Which of 15 sulfur-doped crystals has a substitution energy of 0.602 eV, within 0.100 eV? We calculate the substitution energy one candidate at a time with SevenNet-0+D3(BJ) in SevenNet 0.13.0.

Previous calculations supply the change in volume per atom for all candidates. We list them here.

| candidate | crystal structure | defect | change in volume (%) |
|---|---|---|---|
| HfSn3O8 | C2/m | S-doped, cell of 24 atoms | 3.58 |
| AuBr | P4_2/ncm | S-doped, +1.2% biaxial strain in the (001) plane, cell of 32 atoms | -0.55 |
| LaClO | P4/nmm | S-doped, cell of 24 atoms | -0.28 |
| MnBi2Te2Se2 | Cm | S-doped, cell of 28 atoms | -0.37 |
| ScAlN2 | C2/m | S-doped, cell of 48 atoms | 2.06 |
| Bi2TeSe | P3m1 | S-doped, cell of 36 atoms | -1.41 |
| BiTe | P-3m1 | S-doped, cell of 36 atoms | -1.10 |
| Y2ScInN4 | P4mm | S-doped, cell of 32 atoms | 3.38 |
| Cu2GeO4 | I4_1/amd | S-doped, cell of 28 atoms | 3.82 |
| Al2AsP | R3m | S-doped, +1.2% biaxial strain in the (0001) plane, cell of 28 atoms | -1.04 |
| Bi3Sb3Te5Se4 | Cm | S-doped, cell of 30 atoms | -0.51 |
| As2Te3 | R-3m | S-doped, cell of 35 atoms | -0.29 |
| HfSe2 | CdI2 type | S-doped, cell of 27 atoms | -0.53 |
| In3AgP2Te2 | P-4m2 | S-doped, cell of 32 atoms | 0.30 |
| YSc5In2N8 | R3m | S-doped, cell of 48 atoms | 2.27 |

The choice of candidates follows earlier results for sulfur-doped crystals, in which those with a larger change in volume per atom mostly show a higher substitution energy.

We start with S-doped As2Te3, which gives 0.366 eV. This is too low, so we move to a crystal with a larger change in volume per atom: S-doped In3AgP2Te2, with 0.30 %. It gives -0.799 eV. The result for S-doped In3AgP2Te2 runs against the rule of thumb, so other factors besides the change in volume per atom play a part. We need a higher result, so we take S-doped YSc5In2N8, with a larger change in volume per atom of 2.27 %. The calculation gives 0.577 eV. This is the crystal we look for, and no further candidates are needed.